### Setting the Young's modulus of GaP (zinc blende) by adjusting the share of P replaced by Sb

The question here is at which share of P replaced by Sb the Young's modulus of GaP (zinc blende) reaches 85.1 GPa, to within 3.0 GPa. We answer it with PBEsol calculations in VASP 6.6.1. We can run calculations at 0, 25, 50, 75 and 100 % and at no other settings.

The search begins with a run at 25 %, giving 112.5 GPa. Too high, then, and with one run there is no telling which direction helps. A run at 0 % follows and yields 132.1 GPa.

From a straight line through the last two runs, the target should lie near 60 %. A run at 50 %, the nearest setting on offer, gives 96.9 GPa. A linear estimate from the last two runs gives about 67 %. The nearest setting we can use is 75 %, and it yields 85.6 GPa. That is close enough to the target of 85.1 GPa, and the search stops after four runs.